Identifying a crystal with a specified effective hole mass among crystals of three elements

Among 14 crystals of three elements, a crystal is sought whose effective hole mass lies within 0.1 mₑ of 1.4 mₑ. The effective hole mass is obtained candidate by candidate from AM05 calculations in VASP 6.6.1. All calculations start from structures that had previously been relaxed with r2SCAN.

For each candidate, the minimum direct gap has been determined in earlier calculations. These values are as follows.

| candidate | minimum direct gap (eV) |
|---|---|
| Zr3Ge3N8 (C2) | 1.59 |
| Ag3AsO3 (R3c) | 2.06 |
| LiNbO3 (R3c) | 3.55 |
| Hf3Ge3N8 (C2) | 1.78 |
| Si8Ge7C (C2) | 0.37 |
| InCu7O4 (C2/m) | 0.59 |
| BaFe2S4 (I4/m) | 0.67 |
| ZnCdSe2 (P-4m2) | 0.77 |
| CaSeO4 (I4_1/a) | 3.68 |
| TlAgS (Pnma) | 0.40 |
| Al3AsP2 (P-4m2) | 1.42 |
| TlAgTe (Pnma) | 0.64 |
| Li3SbS4 (I-43m) | 1.89 |
| LaTaO4 (P2_1/c) | 2.77 |

The choice among the candidates draws on earlier results for crystals of three elements, in which those with a larger minimum direct gap mostly also have a larger effective hole mass.

The first candidate is TlAgS, whose effective hole mass comes out as 1.0 mₑ.

The last result is too low, so a crystal with a larger minimum direct gap was taken next: BaFe2S4, with a minimum direct gap of 0.67 eV. It gave 1.6 mₑ.

From a linear estimate through the last two points, a minimum direct gap of about 0.58 eV is expected to meet the target. InCu7O4, with 0.59 eV, lies closest, and it gave 1.4 mₑ.

This crystal meets the requirement, and the search is accordingly closed.